Calculations with PBE in GPAW are made one candidate at a time, to find which of 13 films with (010) faces has an electron affinity of 1.239 eV, within 0.060 eV. Structural relaxation was done beforehand, with PBEsol. The table below lists the band gap of each candidate, taken from earlier calculations.

| candidate | crystal structure | film | band gap (eV) |
|---|---|---|---|
| Al2GaInS6(010) | Cm | 5.5 Å | 1.842 |
| GaInAsP(010) | Pm | 10.2 Å | 1.039 |
| MgCd3Se2S2(010) | Cm | 4.2 Å | 2.517 |
| SiGeN2O(010) | Cc | 11.3 Å | 2.511 |
| In3SbAsP(010) | Imm2 | 10.9 Å | 0.540 |
| PbCl2(010) | Pnma | 9.0 Å | 3.529 |
| GaHO2(010) | Pnma | 7.4 Å | 2.603 |
| Ga2InP3(010) | Imm2 | 5.9 Å | 0.240 |
| SrF2(010) | Pnma | 5.7 Å | 6.111 |
| Ge2SiN4(010) | P2_1/m | 7.6 Å | 1.039 |
| Al2AsP(010) | Pmc2_1 | 20.4 Å | 1.386 |
| Hf3TiO8(010) | Immm | 10.1 Å | 2.230 |
| AlB3As2P2(010) | Cm | 8.5 Å | 0.404 |

Earlier results for films with (010) faces show that those with a larger band gap mostly have a smaller electron affinity, which helps guide the choice. Starting with In3SbAsP(010), the calculation gives 4.100 eV. Above the target, then. Next in line is SrF2(010), chosen for its larger band gap of 6.111 eV, and it gives 1.278 eV. That matches the target of 1.239 eV, so this crystal is the one sought.